The aim is to find, among 10 crystals that contain aluminium, a crystal with a mean nearest-neighbour distance of 3.0541 Å, accepted within 0.0300 Å. Each candidate is calculated separately with PET-MAD-S 1.6, using UPET 0.3.1. Each candidate's mean atomic mass is already known. The table below lists these values.

```
candidate	mean atomic mass (u)
La2Al3Ga3Pt4 (P6/mmm)	112
LuYAl2O6 (R32)	41
LaAl2 (cubic Laves)	64
TaAl10Co (R-3)	42
YScAlInN4 (Cm)	41
AlInAsN (Pmm2)	58
TiAlCN (R3m)	25
V2Al (I4/mmm)	43
AlIn3Pt2 (Cmmm)	127
AlIn4Sb2As3 (Cm)	95
```

For crystals that contain aluminium, earlier results indicate that the mean nearest-neighbour distance is mostly larger where the mean atomic mass is higher. The search uses this to decide which candidate to try. The first candidate is TaAl10Co, with a calculated mean nearest-neighbour distance of 2.6732 Å. Because the value is too low, the search turns to LaAl2, which has a higher mean atomic mass (64 u). The calculation gives 3.0499 Å. This crystal is the one that was looked for, so the search ends here.